## A target maximum zone-centre phonon frequency without LO shift among crystals of three elements

The search asks which of 14 crystals of three elements has a maximum zone-centre phonon frequency without LO shift of 860.70 cm⁻¹, within 30.00 cm⁻¹. The maximum zone-centre phonon frequency without LO shift is calculated with PET-MAD-S 1.6 in UPET 0.3.1, one candidate at a time. Each candidate's mean atomic mass was already known, and these values are collected below.

```
candidate  structure  mean atomic mass (u)
GeSn2C         P-4m2                 80.52
AlCuSn          Fmmm                 69.75
Al6Cu3Pt          Pm                 54.76
SiGe5N8        F-43m                 35.95
MgGeN2           R3m                 31.24
Zr7C3N4         R-3m                 52.19
Li2AuBi        F-43m                104.96
Ag2PtF6        P-3m1                 58.31
Ga2BN3            R3                 32.05
NaHfAl4           Pm                 51.57
TaMoN2         P-6m2                 76.23
Al7AsP6           Cm                 32.12
SrZrAs2         R-3m                 82.17
LiIn2Ge      Heusler                 77.30
```

For crystals of three elements, earlier results show that the mean atomic mass and the maximum zone-centre phonon frequency without LO shift mostly move in opposite directions, with a higher mean atomic mass usually meaning a lower maximum zone-centre phonon frequency without LO shift. This pattern guided which candidates were tried.

1. For Ga2BN3, the first crystal tried, the result is 948.66 cm⁻¹.
2. Being above the target, this calls for a higher mean atomic mass. The next candidate is therefore SiGe5N8, whose mean atomic mass of 35.95 u leads to 879.13 cm⁻¹.

That result matches the target of 860.70 cm⁻¹, so this crystal is the one that was sought.